A mean nearest-neighbour distance of 2.1368 Å, within 0.0030 Å, was sought for Na2SnPbO4 (P-6m2) by varying the pressure. All runs were performed with SevenNet-l3i5 in SevenNet. Runs are restricted to the settings 0, 2.5, 5 and 10 GPa.

A first run was made at 5 GPa and gave 2.1631 Å.

Because pressure usually brings the atoms closer together, a value that is too high indicates on which side the next setting should lie. Accordingly, 10 GPa was tried, with a result of 2.1366 Å.

This result is within the tolerance, so the search was concluded.